Which strain along [11-20] under uniaxial stress gives the wanted median optical transition energy for SrBi2O6 (P-31m)

The task is to find the strain along [11-20] under uniaxial stress at which the median optical transition energy of SrBi2O6 (P-31m) reaches 8.86 eV, within 0.01 eV. Calculations with r2SCAN (shifted to the evGW0@PBEsol gap) in VASP answer it. The search is limited to 0, +1, +2 and +3 %. Runs cannot be made at any other setting.

The search starts at 0 %. The result is 8.93 eV. No setting lies past the one used first. That first value was too high. The search can therefore move in one direction only. It moves to +1 %, which gives 8.86 eV. The result meets the target of 8.86 eV within the tolerance. The search stops after two runs.